Among 12 films that contain germanium, I looked for one with a work function of 4.619 eV, within 0.030 eV, calculating one at a time with PBEsol in the unnamed plane-wave code.

Here is the mean nearest-neighbour distance for each candidate, taken from earlier calculations:

```
candidate         crystal structure                     film  mean nearest-neighbour distance (Å)
TiGe2(100)                     Fddd                    6.2 Å                                 2.54
W3Si4Ge2(100)                  C2/m                    6.0 Å                                 2.42
YPt2Ge2(110)                 P4/nmm                    6.3 Å                                 2.57
Fe3Ge2(11-20)                 P-6m2                    7.9 Å                                 2.35
WSiGe(0001)                  P3_212                    4.5 Å                                 2.52
TiWSi2Ge2(110)                 F222                    8.2 Å                                 2.52
Pd2Ge(10-10)                  P-62m                   11.6 Å                                 2.48
Pd4Si3Ge(001)                     –  12 Å, Ge at the surface                                 2.42
Ge2Sn3Sb5(100)                    –  15 Å, Ge at the surface                                 2.92
W2Si3Ge(010)                   Cmmm                    7.9 Å                                 2.54
Th3LuSi2Ge2(010)                  –  12 Å, Lu at the surface                                 2.83
CuGe2As3(010)                    Cc                   11.9 Å                                 2.35
```

For films that contain germanium, previous results suggest that the mean nearest-neighbour distance and the work function mostly move in opposite directions. Candidates with a larger mean nearest-neighbour distance should therefore have a smaller work function, and I chose on that basis. First up was W3Si4Ge2(100), with a result of 5.003 eV. Since the result was too high, I moved to a crystal with a larger mean nearest-neighbour distance, YPt2Ge2(110) (2.57 Å), and got 4.290 eV. Too low, so I picked Pd2Ge(10-10), whose mean nearest-neighbour distance of 2.48 Å is smaller. Its result was 4.803 eV. Too high, so I picked TiGe2(100), whose mean nearest-neighbour distance of 2.54 Å is larger. Its result was 4.078 eV. To bring the value up, I chose WSiGe(0001), with a smaller mean nearest-neighbour distance of 2.52 Å, and it gave 4.609 eV. Since this is within the tolerance, this crystal is the answer, found after five runs.